The question now is which of 14 crystals that contain hafnium has a volume per atom of 13.537 Å³, to within 0.200 Å³. I calculate the volume per atom with PBEsol in Quantum ESPRESSO, one candidate at a time. Each candidate comes with a known mean atomic mass, given in this table.

```json
[
  {"candidate": "SrHf2PbO6", "structure": "P4/mmm", "mean atomic mass (u)": 75},
  {"candidate": "CaHfAl2O6", "structure": "R32", "mean atomic mass (u)": 37},
  {"candidate": "HfTiGe2O6", "structure": "I4mm", "mean atomic mass (u)": 47},
  {"candidate": "ZrHfN2", "structure": "P4mm", "mean atomic mass (u)": 74},
  {"candidate": "Sr2HfPbO6", "structure": "Pmm2", "mean atomic mass (u)": 66},
  {"candidate": "HfTiW2O8", "structure": "Pmmm", "mean atomic mass (u)": 60},
  {"candidate": "HfBe5", "structure": "P6/mmm", "mean atomic mass (u)": 37},
  {"candidate": "HfTiC2", "structure": "P4/mmm", "mean atomic mass (u)": 63},
  {"candidate": "HfTiC", "structure": "Cmmm", "mean atomic mass (u)": 79},
  {"candidate": "Sr2HfSnO6", "structure": "I4/m", "mean atomic mass (u)": 57},
  {"candidate": "BaHf3O6", "structure": "R32", "mean atomic mass (u)": 77},
  {"candidate": "HfTi2W3N6", "structure": "P3m1", "mean atomic mass (u)": 76},
  {"candidate": "NaHfCu3Se4", "structure": "P-43m", "mean atomic mass (u)": 79},
  {"candidate": "HfGaNi2", "structure": "Heusler", "mean atomic mass (u)": 91}
]
```

Among crystals that contain hafnium, a higher mean atomic mass has mostly gone with a larger volume per atom in earlier results, so I let that steer the search. My first choice is NaHfCu3Se4, with a result of 22.919 Å³. That is too high, so I turn to a crystal with a lower mean atomic mass: CaHfAl2O6, at 37 u. It gives 9.779 Å³. Drawing a straight line through the two latest points, I expect the target at a mean atomic mass of about 49 u. I take HfTiGe2O6, at 47 u, the nearest one left, and obtain 12.936 Å³. The result is too low. The next candidate should have a higher mean atomic mass, so I take Sr2HfSnO6, with 57 u, and obtain 13.362 Å³. This is near enough to 13.537 Å³, and I take this crystal as the one sought.